# Strain along [100] under uniaxial stress required for a target volume per atom in ZnP2O6 (Cc)

The aim is to find the strain along [100] under uniaxial stress at which ZnP2O6 (Cc) has a volume per atom of 14.04 Å³, to within 0.01 Å³. Calculations were performed with CHGNet 0.3.0 using the chgnet package. The search is restricted to the computed settings, namely -1, 0, +1 and +2 %.

The first run, at +2 %, gives 14.18 Å³. As stretching a crystal usually gives it more volume, and the value obtained so far was too high, the search continued with 0 %. The result was 14.03 Å³. With this result the target of 14.04 Å³ is met within the tolerance, and the search ends. For reference, interpolation between the runs gives about +0.13 % for exactly 14.04 Å³.